Here the biaxial strain in the (001) plane is varied until the density of HfGa2Ag (P4/mmm) comes to 9.820 g/cm³, allowing 0.020 g/cm³ either way. Each run is a SevenNet-0 calculation in SevenNet. Of all the settings one might want, only -3, -1.5, 0, +1.5 and +3 % can actually be computed.

The first run, at -3 %, gives 10.213 g/cm³. So far the result is too high, and because stretching a crystal usually lowers its density, the search moves to 0 %. That run gives 9.951 g/cm³. A straight line through the last two runs reaches the target at about +1.5 %. The nearest available setting is +1.5 %, which gives 9.829 g/cm³. That falls within the tolerance around the target, which ends the search.

Below is a summary of the runs discussed so far, listed in the order they were done.

```
strain (%)  density (g/cm³)
-3                   10.213
0                     9.951
1.5                   9.829
```